To find a minimum direct gap of 2.7 eV, within 0.1 eV, among 9 crystals of space group R3m that contain sulfur, we calculate the minimum direct gap of single candidates in turn, with r2SCAN in VASP. We did not relax the structures with the same method: that step had already been done with PBEsol.

Before any calculation, we already know the mean atomic mass of each candidate, as listed below.

| candidate | mean atomic mass (u) |
|---|---|
| Zn5SeS4 | 53.41 |
| Zn4PbS5 | 62.90 |
| Zn3Be2SeS4 | 42.14 |
| Zn5Se2S3 | 58.10 |
| Zn3Be2Se2S3 | 46.83 |
| Mg3Hg2SeS4 | 68.13 |
| Cd5Te2SeS2 | 96.03 |
| CaZnSeS | 54.12 |
| CdHgSeS | 106.01 |

We let earlier results for crystals of space group R3m that contain sulfur guide the choice. In those, a higher mean atomic mass mostly came with a smaller minimum direct gap. The search opens with CaZnSeS. Its minimum direct gap is 2.2 eV. The result is below the target. We therefore try Zn3Be2Se2S3, with a lower mean atomic mass of 46.83 u, and obtain 2.7 eV. This is the crystal we were looking for, and the search ends here after two runs.